## Searching among crystals that contain cobalt for a wanted net spin moment per atom outside the frozen 4f shells

My aim was to find a crystal among 11 crystals that contain cobalt with a net spin moment per atom outside the frozen 4f shells of 0.082 μB, allowing a deviation of 0.020 μB. Each candidate was calculated separately with PBE in VASP 6.6.1.

Earlier calculations give the volume per atom for every candidate. I list them below.

```
candidate              volume per atom (Å³)
Er4Ga8Co3Sn8 (P4/mmm)                 20.51
TbAl2Ga2Co (Cmcm)                     17.17
TmV4Co4Ni4 (I4/mmm)                   12.68
Tb6InCo2 (Immm)                       25.36
Dy2CoGe2 (C2/m)                       19.80
CaTmCo7 (R-3m)                        14.27
PrGa3Co (C2/m)                        18.72
NdCo4C (P6/mmm)                       12.48
Dy2Co7BC2 (P6/mmm)                    11.30
Tb2TmCo7B2 (P6_3/mmc)                 12.98
Sm3GaCoS7 (P6_3)                      21.14
```

Earlier results for crystals that contain cobalt show that those with a larger volume per atom mostly have a smaller net spin moment per atom outside the frozen 4f shells. I used this to guide my choice.

I started with Tb6InCo2, which gave 0.000 μB.

Since the result was below the target, I moved to a smaller volume per atom and tried Sm3GaCoS7 (21.14 Å³), which gave 0.083 μB.

That meets the target of 0.082 μB within the tolerance, so this is the crystal I wanted, found after two runs.